To find out at which biaxial strain in the (0001) plane the density of AlCo2Pb2 (P-3m1) equals 10.20 g/cm³ within 0.01 g/cm³, a series of LDA runs was made in VASP. Runs exist for -1, 0, +1 and +2 % and for no other settings.

We start at 0 %, which gives 10.17 g/cm³.

The value so far is too low. Since stretching a crystal usually lowers its density, the next setting to try is −1 %, which gives 10.24 g/cm³.

The results for −1 % and 0 % bracket the target of 10.20 g/cm³, and there is no setting between them. Neither is within the tolerance, so the search stops without a match. The nearest result is 10.17 g/cm³, from 0 %. Connecting the two results by a straight line, the target is met at about −0.4 %.